Selection among crystals of space group R3m by maximum zone-centre phonon frequency without LO shift

We search 13 crystals of space group R3m for a maximum zone-centre phonon frequency without LO shift of 2345.5 cm⁻¹, allowing a tolerance of 30.0 cm⁻¹. Each candidate is treated individually with VASP at the PBEsol level.

For each candidate, the mean nearest-neighbour distance has been determined in earlier calculations. These values are collected below.

```
candidate  mean nearest-neighbour distance (Å)
Cd2AsI                                  2.6619
MgSiN2                                  1.7850
WMoGe                                   2.6633
CuSiBiS                                 2.3190
ZnAlInO4                                1.9713
GaInSb2                                 2.6947
AgAuI2                                  2.7675
GaTlP2                                  2.4148
SiGe                                    2.3951
GaInAs2                                 2.4998
CuCNO                                   1.3500
Si2GeN4                                 1.8457
AlHgSbSe                                2.5490
```

Within crystals of space group R3m, a larger mean nearest-neighbour distance has mostly been found together with a lower maximum zone-centre phonon frequency without LO shift in previous results, and this observation informs which candidate is examined next.

The initial candidate, ZnAlInO4, returns a maximum zone-centre phonon frequency without LO shift of 675.3 cm⁻¹.

The result being too low, the search proceeds to CuCNO, whose mean nearest-neighbour distance of 1.3500 Å is smaller. It returns 2363.4 cm⁻¹.

The calculated value for CuCNO, 2363.4 cm⁻¹, fulfils the target of 2345.5 cm⁻¹, ending the search after two runs.